**Choice of the biaxial strain in its plane for a wanted film height in ZnCdP2S6 (single layer)**

The biaxial strain in its plane is sought at which the film height of ZnCdP2S6 (single layer) reaches 3.360 Å, within 0.004 Å. This is answered by calculations with PET-OMat-S in UPET 0.3.1. No settings other than -2, -1, 0, +1 and +2 % can be used for the runs.

A first run at 0 % gives 3.317 Å. This is too low. From one run, the direction is not known. So a second run is made at -1 %. It gives 3.338 Å. From a linear estimate, the target is expected near -2.0 %. So -2 % is used, as the closest setting. The result is 3.361 Å. The result is close enough to 3.360 Å, and the search is complete.

All runs described above are listed below in the order in which they were made.

| strain (%) | height (Å) |
|---|---|
| 0 | 3.317 |
| -1 | 3.338 |
| -2 | 3.361 |